**Adjustment of share of As replaced by P to set the lattice parameter b of AlInBiAs (R3m)**

Question: at which share of As replaced by P does the lattice parameter b of AlInBiAs (R3m) reach 4.381 Å, within 0.004 Å? The answer is obtained from PBE calculations in the unnamed plane-wave code. Calculations are available only at 0, 33.3, 66.7 and 100 %.

An initial calculation at 0 % gives 4.466 Å. Run 1 was placed at a boundary setting and returned a value above the target. All remaining candidates lie on one side of it. The next run, at 66.7 %, returned 4.411 Å. A further step in the same direction, to 100 %, gives 4.383 Å. This satisfies the tolerance for the target value 4.381 Å, and the search ends after three runs.